Finding the pressure that gives WMo3Se2S6 (Cm) a chosen band gap

Using r2SCAN+rVV10 in VASP, we look for the pressure that brings the band gap of WMo3Se2S6 (Cm) to 0.89 eV, within 0.02 eV. The geometries used here come from an earlier relaxation with r2SCAN+D3(BJ). The runs are restricted to 0, 2, 4 and 6 GPa. No other settings can be used.

The search begins with a run at 2 GPa, giving 0.78 eV. The value is too low, but one run alone does not tell us which way to move. A second run at 4 GPa gives 0.68 eV. On a straight line through the two most recent points, the target would be met at about −0.2 GPa. The closest available setting, 0 GPa, gives 0.90 eV. That is within the tolerance, and the search is complete.